# Selecting among crystals that contain oxygen by their longitudinal speeds of sound

Using the unnamed code at the PBE level, I search 12 crystals that contain oxygen for a longitudinal speed of sound of 6.8 km/s, with a tolerance of 0.1 km/s, calculating one candidate at a time. Earlier calculations give the volume per atom for each candidate, as summarised below.

| candidate | volume per atom (Å³) |
|---|---|
| AlSbO3 (cubic perovskite) | 10.624 |
| CdCO3 (R-3c) | 12.000 |
| TiGeO3 (cubic perovskite) | 11.685 |
| YFeO3 (cubic perovskite) | 10.707 |
| ScAlBi2O6 (P-6m2) | 14.087 |
| NaLi3H8Cl4O4 (C2/m) | 12.390 |
| MgO (P6_3mc) | 12.253 |
| MgZnSiGeO6 (R3) | 9.675 |
| RbK3Ni2O4 (Amm2) | 21.504 |
| ZnCdSnO4 (Pmma) | 13.344 |
| KTa2AgO6 (P4/mmm) | 12.877 |
| AlGaCu2O4 (P-3m1) | 10.803 |

Earlier results for crystals that contain oxygen show that those with a larger volume per atom mostly have a lower longitudinal speed of sound. I use this trend to guide the choice of the next candidate.

A first calculation for RbK3Ni2O4 yields 3.9 km/s. The value lies below the target, so I select ScAlBi2O6, with a smaller volume per atom of 14.087 Å³. I find 5.4 km/s. The result falls short of the target. I therefore choose AlGaCu2O4, whose volume per atom is smaller at 10.803 Å³, and obtain 6.7 km/s. This crystal is the one sought, as its value is close enough to 6.8 km/s to meet the tolerance.